**Finding the pressure that gives MgO (P6_3/mmc) the band gap I want**

The question is at which pressure the band gap of MgO (P6_3/mmc) reaches 3.65 eV, within 0.03 eV, and PBEsol calculations in the unnamed plane-wave code are used to find it. We can run the calculation at 0, 4, 8, 12 and 16 GPa and at no other setting.

A first calculation at 8 GPa comes out at 3.55 eV. That is too low, and since a single run does not show which way to go, a second run was made at 4 GPa, giving 3.42 eV.

A linear estimate from the last two results points to roughly 11.1 GPa. Running at 12 GPa, the nearest setting to that, gives 3.67 eV. The run at 12 GPa gives 3.67 eV, which satisfies the target, and the search ends after three runs.